Screening crystals of space group Cmm2 for a target minimum direct gap

The search covers 12 crystals of space group Cmm2, with the goal of a minimum direct gap of 0.96 eV within 0.08 eV. One candidate at a time is calculated with PBE, run in GPAW 26.7.0. Structural relaxation was carried out in advance with PBEsol, and the values were calculated for those structures.

Each candidate's mean atomic mass, which is already available, is given in the table below.

| candidate | mean atomic mass (u) |
|---|---|
| Hf2SiGeO8 | 49 |
| Zr2SiGeO8 | 34 |
| Zn2Cd3Hg3Se8 | 106 |
| Al3GaSb2As2 | 68 |
| ZnCd3Se2S2 | 78 |
| SiGe2SnO8 | 35 |
| Ga2AsP | 61 |
| Ba3HfTi2O9 | 55 |
| WMoO6 | 47 |
| MgCd3Se2S2 | 73 |
| BeCd3Se2S2 | 71 |
| Mg5Cd3S8 | 45 |

In earlier results for crystals of space group Cmm2, candidates with a higher mean atomic mass have mostly had a smaller minimum direct gap. This is used here to narrow the choice. Starting with SiGe2SnO8, we obtain 1.77 eV. Since the last result is too high, Ba3HfTi2O9 is chosen next for its higher mean atomic mass of 55 u. The calculation gives 2.51 eV. Against the rule of thumb, Ba3HfTi2O9 gave a value further from the target. The mean atomic mass alone does not decide the outcome, and the search goes on. To bring the value down toward the target, we move to a higher mean atomic mass with Zn2Cd3Hg3Se8, whose mean atomic mass is 106 u. Its result is 0.15 eV. To raise the value toward the target, we move to a lower mean atomic mass with ZnCd3Se2S2, whose mean atomic mass is 78 u. Its result is 0.97 eV. The result falls within the tolerance, so this crystal is the one sought, found after four runs.